## Screening crystals that contain titanium by bulk modulus

Here the task is to find, among 10 crystals that contain titanium, a crystal whose bulk modulus is 113 GPa, with a tolerance of 6 GPa. Each candidate is calculated separately with PET-OMat-S, running UPET 0.3.1. Earlier calculations give me the mean nearest-neighbour distance for each candidate, as follows.

| candidate | mean nearest-neighbour distance (Å) |
|---|---|
| HfTiNb2O8 (Pmmm) | 2.042 |
| ZrTiCu (P4/nmm) | 2.729 |
| Hf3TiZnAu (Cm) | 2.873 |
| TiCo5 (R32) | 2.488 |
| TiAlAg6 (Pmm2) | 2.848 |
| Ti4CoIr3Sb4 (P-43m) | 2.606 |
| Ti2CuW (P4/mmm) | 2.711 |
| HfTi2CN2 (P3m1) | 2.175 |
| TiVCN (P3m1) | 2.107 |
| TiNb5C5 (Cm) | 2.142 |

For crystals that contain titanium, I know from earlier results that the bulk modulus mostly falls as the mean nearest-neighbour distance rises. Where I need a lower bulk modulus, I pick a candidate whose mean nearest-neighbour distance is larger. To begin, I calculate HfTi2CN2 and obtain a bulk modulus of 252 GPa. Too high, then. I move to Hf3TiZnAu, whose mean nearest-neighbour distance is larger at 2.873 Å, and get 115 GPa. That meets the target 113 GPa within the tolerance, so the search ends with this crystal.